The goal is an electron affinity of 4.646 eV, with a tolerance of 0.100 eV. We go through 12 films that contain oxygen one at a time and calculate the electron affinity with LAK in VASP 6.6.1. A relaxation with PBE precedes these calculations and supplies the crystal structures.

From earlier calculations, the band gap of every candidate is already known:

| candidate | crystal structure | film | band gap (eV) |
|---|---|---|---|
| Ag2SO4(001) | Fddd | 9.2 Å | 1.9 |
| ZrO2(100) | P4_2/nmc | 9.1 Å | 3.4 |
| Na6HgPb2O6(110) | – | 7 Å, Pb at the surface | 1.4 |
| Y2Si3N4O3(100) | P-42_1m | 11.5 Å | 2.1 |
| Ag2O(111) | Pn-3m | 8.3 Å | 0.7 |
| LiAlO2(001) | P4_12_12 | 4.7 Å | 4.0 |
| Mg2TiSiO6(0001) | – | 9 Å, Si at the surface | 4.0 |
| CdSnO3(001) | Pnma | 11.1 Å | 1.2 |
| Al2O3(0001) | R-3c | 8.7 Å | 5.4 |
| SiO2(100) | Pna2_1 | 10.3 Å | 2.6 |
| Mg2TiGeO6(0001) | – | 9 Å, Ge at the surface | 3.9 |
| Mg2SO(110) | P4/mmm | 19.4 Å | 3.9 |

The search draws on earlier results for films that contain oxygen, which show that a larger band gap mostly comes with a smaller electron affinity. First, we calculate Mg2TiSiO6(0001) and obtain 3.664 eV. Too low, so we turn to SiO2(100), whose band gap of 2.6 eV is smaller. It gives 4.623 eV. This meets the target of 4.646 eV, and the search stops after two runs.